At which biaxial strain in the (001) plane does the in-plane stress of PtS (P4_2/mmc) come to 2.414 GPa? We accept results within 0.300 GPa. The calculations use r2SCAN in GPAW. The runs are limited to -1.5, -0.75, +0.75 and +1.5 %.

At +0.75 %, the first run gives 1.276 GPa. It is known that more stretching needs more tensile stress. The current value is too low, so the next setting was +1.5 %. This run gave 2.529 GPa. This is within the tolerance of the target, so the search ends. Between the runs, interpolation gives about +1.431 % for exactly 2.414 GPa.